We look for the strain along [110] under uniaxial stress at which the transverse strain of BaSrTi2O6 (Fm-3m) equals -0.234 %, allowing a tolerance of 0.020 %. The answer comes from calculations with PET-OMAD-S in UPET 0.3.1. Calculations are available only at the following settings: -1, -0.5, +0.5 and +1 %.

The first run, at +0.5 %, gives -0.113 %. Because a crystal that is stretched in one direction usually shrinks across it, a result that is too high tells us which side to search on. The next run uses +1 % and gives -0.224 %. Since this lies within the tolerance, the search is finished.